The share of K replaced by Rb at which K2SnI6 (P2_1/c) reaches a target band gap

The aim is to find the share of K replaced by Rb at which the band gap of K2SnI6 (P2_1/c) reaches 1.14 eV, to within 0.01 eV. The band gap is calculated with rSCAN in GPAW. All crystal structures were relaxed beforehand with r2SCAN. Calculations are available only at the following settings: 0, 25, 50, 75 and 100 %.

The first setting tried is 25 %, and the value there is 1.10 eV. Too low so far. To find out which way to move, a second run is made at 50 %, and it yields 1.05 eV. A straight line through the last two runs reaches the target at about 5 %. The nearest available setting is 0 %, which gives 1.14 eV. That is close enough to 1.14 eV, and no further runs are made. In total three runs were needed.